We want the density of TaNb3C4 (C2/m) to be 9.71 g/cm³, within 0.01 g/cm³. The question is which pressure gives this. Calculations with PBEsol in VASP answer it. The runs can be done at 0, 1.5, 3 and 4.5 GPa. No other settings are possible.

We start at 0 GPa. The result is 9.59 g/cm³.

The value so far is too low. We know that pressure raises the density. So the next setting is 1.5 GPa, on the side this points to. It gives 9.63 g/cm³.

The last two runs define a straight line. On it, the target lies at roughly 4.5 GPa. The closest setting we can use is 4.5 GPa, which gives 9.71 g/cm³.

This is within the tolerance, so the search ends.